**Identifying a crystal among films with (001) faces with a required ionisation energy**

Among 10 films with (001) faces, a crystal with an ionisation energy of 4.82 eV, within 0.20 eV, is sought. The candidates are calculated individually with HSE06@PBE in GPAW. The crystal structures had been relaxed beforehand with PBEsol. The band gap of each candidate is known from earlier calculations and is listed below.

```
candidate     crystal structure                    film  band gap (eV)
AgCl(001)             rock salt                  10.9 Å           2.55
HfO2(001)              I4_1/amd                  13.1 Å           5.42
Ba2ZrO4(001)             I4/mmm                   6.7 Å           3.99
TlHgSe(001)                   –  7 Å, Tl at the surface           0.95
SrO(001)              rock salt                  12.8 Å           3.84
RbCl(001)             rock salt                   6.5 Å           6.02
SiO2(001)                  C2/c                   3.4 Å           6.61
KSbF6(001)                Fm-3m                   4.5 Å           7.95
NaSb(001)                P2_1/c                  11.0 Å           1.34
ZnWO4(001)                 P2/c                   9.9 Å           4.76
```

In earlier results for films with (001) faces, the band gap and the ionisation energy mostly rise together, so that a larger band gap tends to accompany a higher ionisation energy. This informs the choice of candidate.

Calculation begins with RbCl(001), which gives 7.05 eV. The result is too high, so a crystal with a smaller band gap is taken next: Ba2ZrO4(001), with a band gap of 3.99 eV. It gives 4.94 eV. The result for Ba2ZrO4(001), 4.94 eV, is within tolerance, completing the search after two runs.